The aim of this series is to determine at which strain along [111] under uniaxial stress the product of resistivity and mean free path of Mo (bcc) reaches 6.241 ×10⁻¹⁶ Ω m², within 0.003 ×10⁻¹⁶ Ω m². Calculations with revPBE in VASP are used to answer this. Runs are possible at 0, +1, +2 and +3 % and at no other settings.

The initial run was made at 0 % and produced 6.156 ×10⁻¹⁶ Ω m². The starting setting was the most extreme one available. Its value fell short of the target. Settings on the far side do not exist, so the search moved the other way. With +1 %, the value is 6.225 ×10⁻¹⁶ Ω m². As the last step did not go far enough, though in the right direction, the next setting was +2 %. It produced 6.239 ×10⁻¹⁶ Ω m². The tolerance is met, and the search is accordingly closed.